The aim is to find which of 15 crystals of space group Pm has a density of 3.387 g/cm³, within 0.200 g/cm³. The density is calculated with PBEsol in GPAW, one candidate at a time. Before the search, the mean atomic mass of all candidates is known. The values are given below.

| candidate | mean atomic mass (u) |
|---|---|
| Zr2TiPdSi4 | 56.13 |
| ZrSiGe4Sn2 | 80.91 |
| HfV3Si4 | 55.46 |
| SiGe8Sn6C5 | 69.07 |
| Al2Ga3InAs6 | 68.96 |
| TaNbSe3 | 102.15 |
| HfTi3Si3Ge | 59.87 |
| Ga4Tl4TeSe2S5 | 96.39 |
| Ca2Br3Cl | 59.22 |
| Zr4GeSb7 | 107.49 |
| Si4Ge2SnC | 48.54 |
| Si11Ge5 | 42.01 |
| Mg2Hg2Te3Se | 113.95 |
| ZrHf2Ti3Al2Ni | 78.27 |
| PdPt3Si4 | 100.50 |

Earlier results for crystals of space group Pm show that those with a higher mean atomic mass mostly have a higher density. This guides the choice of candidates. For the first candidate, Ga4Tl4TeSe2S5, the calculated density is 6.538 g/cm³. The value exceeds the target. The next choice is Ca2Br3Cl, which has a lower mean atomic mass of 59.22 u, and the calculation gives 3.195 g/cm³. That result is within the tolerance, so this is the crystal that was sought.